Among 16 crystals that contain aluminium, I looked for one with a longitudinal speed of sound of 4.7 km/s to within 0.2 km/s. The calculations were done with PET-OMat-S in UPET 0.3.1, one candidate at a time.

Here is the mean nearest-neighbour distance of each candidate, as known from earlier calculations:

| candidate | mean nearest-neighbour distance (Å) |
|---|---|
| Ti2AlW2C3 (P3m1) | 2.2184 |
| Al2Co3Cu3 (Amm2) | 2.5248 |
| AlW3C2 (P6_3/mmc) | 2.2456 |
| Al4As3P (R3m) | 2.4426 |
| Al4GaN5 (R3m) | 1.9086 |
| CsKNaAlH6 (F-43m) | 2.0966 |
| CsRbAl2Cl6 (F-43m) | 2.6934 |
| TiAlIr (P3m1) | 2.6656 |
| Mn2Al3InCo2 (Fmmm) | 2.5739 |
| Sc5Al2N7 (C2/m) | 2.1585 |
| Al2NiAgRu (I4mm) | 2.5620 |
| TiAl2Rh (R-3m) | 2.6399 |
| TaAl2W3Mo2 (C2) | 2.5769 |
| Cr2AlGaO6 (R3) | 1.9335 |
| Al3GaSb3P (R3m) | 2.5383 |
| Al3Bi2As (P3m1) | 2.6336 |

Earlier results for crystals that contain aluminium show that those with a larger mean nearest-neighbour distance mostly have a lower longitudinal speed of sound, so I used that to guide the choice. Starting with TaAl2W3Mo2, the result was 5.3 km/s. Since the result is above the target, I moved to a larger mean nearest-neighbour distance and took TiAl2Rh (2.6399 Å), which gave 5.6 km/s. With TiAl2Rh, the result went the wrong way, which shows that the mean nearest-neighbour distance doesn't decide everything. I continued the search. Since the result is above the target, I moved to a larger mean nearest-neighbour distance and took CsRbAl2Cl6 (2.6934 Å), which gave 3.4 km/s. From the two latest results, a straight line suggests a mean nearest-neighbour distance of roughly 2.6618 Å. Among the remaining candidates, TiAlIr is closest with 2.6656 Å. Its result was 4.9 km/s. That matches the target of 4.7 km/s within the tolerance, so this is the crystal I was looking for. It took four runs to find it.